The aim was a volume per atom of 14.544 Å³ for CuIrWMo (Pmm2), with a tolerance of 0.050 Å³, reached by varying the pressure. All runs were done in UPET 0.3.1 at the PET-OMat-S level. Runs were available for 0, 5, 10 and 20 GPa, and only for these.

The run at 20 GPa came first and yielded 13.624 Å³. The result up to this point was too low, and pressure lowers the volume per atom. The search accordingly moved to 10 GPa, where the value was 14.041 Å³. The straight line through the last two points crossed the target at about -2.1 GPa. At 0 GPa, the nearest setting, the result was 14.564 Å³. With this the target of 14.544 Å³ was met within the tolerance, and the search stopped.